Here it is shown how one of 12 crystals of space group P1 can be found with an estimated Vickers hardness within 0.10 GPa of 5.25 GPa. Each calculation is made with MACE-MPA-0 in MACE 0.3.16 and covers a single candidate.

The table below gives the mean nearest-neighbour distance for each candidate, as obtained in earlier calculations.

| candidate | mean nearest-neighbour distance (Å) |
|---|---|
| Al2Ga4As5P | 2.4423 |
| Al3GaIn2N6 | 1.9531 |
| AlGa3InBP6 | 2.2483 |
| AlGa2InSb4 | 2.7012 |
| Al2Ga4AsP5 | 2.3902 |
| Al2Ga4As3P3 | 2.4074 |
| Si22SnC | 2.2843 |
| Ga6In2SbAsP6 | 2.4268 |
| GaIn5As4N2 | 2.2831 |
| Al2In2SbAs2P | 2.5113 |
| Si14Ge4SnC | 2.2745 |
| Ga2In4As3P3 | 2.4939 |

Earlier results for crystals of space group P1 show that those with a larger mean nearest-neighbour distance mostly have a lower estimated Vickers hardness. This is used to guide the choice of the next candidate.

A value of 4.18 GPa is obtained for Ga2In4As3P3, the first candidate. A smaller mean nearest-neighbour distance should bring the value up, so Ga6In2SbAsP6 is chosen, with 2.4268 Å. Its result is 5.31 GPa. The target, 5.25 GPa, is met within the tolerance, so the search ends with this crystal after two runs.